For CdSnO3 (R32), the biaxial strain in the (11-20) plane is varied until the calculated strain normal to the plane equals −1.399 % within 0.300 %. All runs use MACE-MPA-0+D3(BJ) in MACE. Only the following settings can be evaluated: -3, -1.5, +1.5 and +3 %.

An initial run is made at −3 % and gives 3.042 %. The value so far is too high. Since a crystal that is stretched in a plane usually gets thinner across it, the next run uses −1.5 %, which gives 1.522 %.

A linear estimate from the last two runs places the target near +1.4 %. The run is therefore made at +1.5 %, the closest available setting, and gives −1.537 %. This is within the tolerance of the target, and the search ends.

The following table records all runs described above, in chronological order.

| strain (%) | normal strain (%) |
|---|---|
| −3 | 3.042 |
| −1.5 | 1.522 |
| 1.5 | −1.537 |